Which of 10 crystals of space group P3m1 has an elastic constant C13 of 26.4 GPa, to within 4.0 GPa? We calculate the elastic constant C13 for one candidate at a time, using PBEsol in VASP 6.6.1. Earlier calculations provide the following values of the volume per atom for the candidates.

```
candidate,volume per atom (Å³)
In4Sb2AsP,30.62
NbWC,13.01
Hg2TeS,29.96
AlGa5As2N4,14.56
NbVC,12.25
Cd2TeS,29.31
ScCuS2,17.56
ZnHgSeS,23.79
AlGaIn2As4,25.46
GaIn2Sb3,32.63
```

For crystals of space group P3m1, earlier results suggest that the elastic constant C13 is mostly lower where the volume per atom is larger. This is our guide in choosing the next candidate. First, AlGaIn2As4: the calculation gives 31.9 GPa. Too high. Following the rule of thumb, we move to a larger volume per atom and try Cd2TeS (29.31 Å³), which gives 34.9 GPa. Against the rule of thumb, Cd2TeS takes us further from the target. This shows that volume per atom is not the only thing that matters, but we continue. We are above the target, so we go to In4Sb2AsP, whose volume per atom is larger at 30.62 Å³. This gives 28.0 GPa. This lies within the tolerance, so we have found our crystal after three runs.